**Finding the strain along [0001] under uniaxial stress that gives Al3Ga2As2P3 (R3m) a chosen band gap**

Which strain along [0001] under uniaxial stress gives Al3Ga2As2P3 (R3m) a band gap of 1.13 eV, within 0.01 eV? Calculations with PBE, carried out in Quantum ESPRESSO 7.5, settle this. Runs can be carried out at 0, +0.75, +1.5 and +2.25 %, and at no other setting.

Starting at 0 %, the calculation returns 1.19 eV. The opening run, at an outermost setting, returned a value above the target. All remaining candidates lie on one side of it. The search continues with +0.75 %, which gives 1.17 eV. Drawing a straight line through the two latest points places the target near +2.25 %. The run is made at +2.25 %, the nearest available setting, and gives 1.09 eV. A linear estimate based on the two most recent runs gives about +1.50 %. The nearest setting available is +1.5 %, and the result there is 1.14 eV. This lies within the tolerance of the target, and the search ends.

The table below lists all runs described above. They appear in the order in which they were made.

```
strain (%),band gap (eV)
0,1.19
0.75,1.17
2.25,1.09
1.5,1.14
```